Finding a set density of states near the Fermi level among crystals that contain tantalum

Among 11 crystals that contain tantalum, which one has a density of states near the Fermi level of 0.56 states/eV per atom, within 0.01 states/eV per atom? HSE06 calculations in VASP are run for one candidate at a time. Relaxation of the structures was done earlier, with r2SCAN. The table lists the mean atomic mass of all candidates, known beforehand.

```
candidate          mean atomic mass (u)
Ti2TaSiC4 (P3m1)                  44.10
TiTaCN (R3m)                      63.71
TaPd (P4/mmm)                    143.69
TaRh (P4/mmm)                    141.93
TiTaSn2O6 (Fm-3m)                 56.22
Ta3NbRu4 (I4/mmm)                130.00
TaMo (Cmmm)                      138.45
Ta2Al3Pt (R-3m)                  106.32
Ta2Nb2CN3 (Cm)                    75.22
ZrTa3Si3Ge (Pm)                   98.87
TaWSiC (R3m)                     101.22
```

The choice follows a trend seen in earlier results for crystals that contain tantalum. There, a higher mean atomic mass mostly means a higher density of states near the Fermi level.

Starting with ZrTa3Si3Ge gives a density of states near the Fermi level of 0.38 states/eV per atom.

This is too low. The next candidate is TaRh, whose mean atomic mass is higher, at 141.93 u. It gives 0.56 states/eV per atom.

This crystal meets the target. Done.